The electron affinity of 10 sheets that contain antimony is to be calculated with PBE+D3 in GPAW 26.7.0, one candidate at a time, until one meets 4.115 eV within 0.020 eV. The crystal structures used here had been relaxed beforehand with a different method, PBE+D3(BJ).

The band gap of each candidate is known from earlier calculations and is listed in the following table.

| candidate | form | band gap (eV) |
|---|---|---|
| BiSbTeSe2 | 2 layers | 0.551 |
| Sb2Se3 | single layer | 0.853 |
| BiSbTe3 | 2 layers | 0.513 |
| Sb2Te3 | parallel, Te over Sb | 0.514 |
| Sb2S3 | 3 layers | 0.422 |
| Sb4Te3Se3 | single layer | 0.375 |
| BiSbI6 | 3 layers | 2.180 |
| BiSb3Te5Se | 2 layers | 0.355 |
| Bi2Sb2Te5Se | single layer | 0.812 |
| BiSb3Te6 | 2 layers | 0.418 |

Since earlier results for sheets that contain antimony show a larger band gap mostly accompanying a smaller electron affinity, the search among them relied on this tendency.

The search starts with Sb2S3, for which the electron affinity is 4.955 eV.

Since the result lies above the target, we turn to a crystal with a larger band gap, namely Sb2Se3 (0.853 eV), which yields 4.115 eV.

That places it within the tolerance, and the search concludes after two runs.